Search log for MoSeS (R3m): which biaxial strain in the (0001) plane gives a strain normal to the plane of -0.928 %, with a tolerance of 0.100 %? Each point is a rev-vdW-DF2 calculation in Quantum ESPRESSO. We can run at -1.5, -0.75, +0.75 and +1.5 %, with nothing in between.

Starting point -0.75 % yields 0.487 %. Result too high at this point. It is known that a crystal that is stretched in a plane usually gets thinner across it. Following that, +0.75 % was tried and gave -0.467 %.

Fitting a straight line to the last pair of runs points to about +1.47 %. At +1.5 %, the nearest setting on offer, the result is -0.942 %. This meets the tolerance. Search finished.